Target minimum direct gap 7.329 eV, tolerance 0.200 eV, among 10 crystals of three elements. Calculations one candidate at a time, PBE0 in VASP. Structures: relaxed with PBE before these calculations. The mean atomic mass is already known for each candidate:

```
candidate  structure  mean atomic mass (u)
KAsF6            R-3                    29
BaMg2Bi2       P-3m1                   121
KTlCl2         P-3m1                    79
ScIn3O6           R3                    49
LuNbO4         P-4m2                    55
Ca3SbN         Pm-3m                    51
Al3GaSe6          R3                    62
Zr3HfO8        I-42m                    48
HfTiO4         P-4m2                    48
ZrSiO4        Pmc2_1                    31
```

For crystals of three elements, mean atomic mass and minimum direct gap have mostly moved in opposite directions in earlier results: a higher mean atomic mass, a smaller minimum direct gap. Candidates are picked accordingly.

First candidate: Al3GaSe6, with a minimum direct gap of 2.047 eV. A lower mean atomic mass should raise the result. Candidate ZrSiO4 (31 u) gives 7.259 eV. This crystal is the one sought. Search complete.